**A screen of crystals that contain fluorine by density**

To find which of 10 crystals that contain fluorine reached a density of 4.29 g/cm³, within 0.10 g/cm³, candidates were calculated singly with PET-MAD-S 1.6 in UPET 0.3.1. The known mean atomic mass of the candidates is shown in the following table.

| candidate | structure | mean atomic mass (u) |
|---|---|---|
| YScF6 | Fm-3m | 31 |
| Cs2AuF4 | I4/mmm | 77 |
| Zn3Br4F2 | I4/mmm | 62 |
| LiAlPF | P6_3mc | 21 |
| SiF3 | Fm-3m | 21 |
| K2NaBiF6 | P4/mmm | 42 |
| BaIF | half-Heusler | 94 |
| MgF2 | Pa-3 | 21 |
| LuCuPF | R3m | 72 |
| ScZn2Se3F | P-6m2 | 62 |

This rule held for crystals that contain fluorine in earlier results: those with a higher mean atomic mass mostly had a higher density. It shaped the order of the search.

The first candidate was MgF2, with a density of 3.47 g/cm³. Since the value was below the target, YScF6 was tried next, with a higher mean atomic mass of 31 u. The result was 2.80 g/cm³. With YScF6, the result drifted away from the target, showing that the mean atomic mass was not the whole story. The search carried on. Since the value was below the target, Zn3Br4F2 was tried next, with a higher mean atomic mass of 62 u. The result was 4.22 g/cm³. This was the crystal in question, since its value lay within the tolerance of the target.